For 8 crystals of four elements I look for a volume per atom of 19.19 Å³, allowing 0.30 Å³. The volume per atom is calculated in VASP with PBE+U, one candidate after another. I list the candidates with their mean atomic mass, which is known in advance.

```
candidate,mean atomic mass (u)
Sr2FeGe2O7 (P-42_1m),40.69
KMnTlO2 (Ama2),66.08
RbGd2Au3Te5 (Cmcm),148.08
CsVCuO4 (P31c),44.48
VInNi2O6 (R3),37.91
CrAlCd2O5 (Ima2),42.64
CaV2PbO6 (Amm2),44.52
Mn3Al4O6F6 (I-43m),25.41
```

In earlier results for crystals of four elements, crystals with a higher mean atomic mass mostly had a larger volume per atom. I rely on this when picking the next candidate.

A first calculation, for KMnTlO2, gives a volume per atom of 19.76 Å³. The value exceeds the target. Next comes CsVCuO4, with a lower mean atomic mass of 44.48 u, and it gives 19.26 Å³. The search is complete after two runs, since this is the crystal sought.